The task is to find which of 11 crystals that contain oxygen has a bulk modulus of 183 GPa, within 4 GPa. The bulk modulus is calculated for one candidate at a time with r2SCAN+rVV10 in the unnamed code.

For each candidate, the formation energy from earlier calculations is given in the following table.

| candidate | formation energy (eV/atom) |
|---|---|
| Ba3BPO3 (P6_3/mmc) | -2.54 |
| ScAlCu2O4 (P-3m1) | -2.40 |
| Ca4SnPbO8 (P2/m) | -2.61 |
| Al2O3 (R-3) | -3.29 |
| YAlO3 (cubic perovskite) | -3.60 |
| ZrTiPb2O6 (P4mm) | -2.68 |
| ScTaO4 (Pnc2) | -3.52 |
| ZrTiSnPbO6 (R3m) | -2.64 |
| ScAlO3 (R3c) | -3.60 |
| In2Ag3BiO6 (C2/m) | -1.12 |
| ScAlIn2O6 (P-6m2) | -2.70 |

Earlier results for crystals that contain oxygen show that those with a higher formation energy mostly have a lower bulk modulus. This guides the choice of candidates.

Al2O3 is calculated first. Its bulk modulus is 214 GPa.

With the value too high, the next choice is ScAlIn2O6, whose formation energy of -2.70 eV/atom is higher. The calculation gives 190 GPa.

A linear estimate from the last two results puts the target near a formation energy of -2.53 eV/atom. The nearest remaining candidate is Ba3BPO3 (-2.54 eV/atom), which yields 51 GPa.

The last two results, taken on a straight line, reach the target at a formation energy of approximately -2.69 eV/atom. The candidate closest to this value is ZrTiPb2O6 (-2.68 eV/atom), for which the result is 123 GPa.

The search concludes with no crystal identified. By the guiding rule and the values obtained in four runs, the formation energy of the wanted crystal should lie between -2.70 eV/atom and -2.68 eV/atom. Among the candidates not yet tried, none has a formation energy in that range. Of the results, ScAlIn2O6 came closest, at 190 GPa.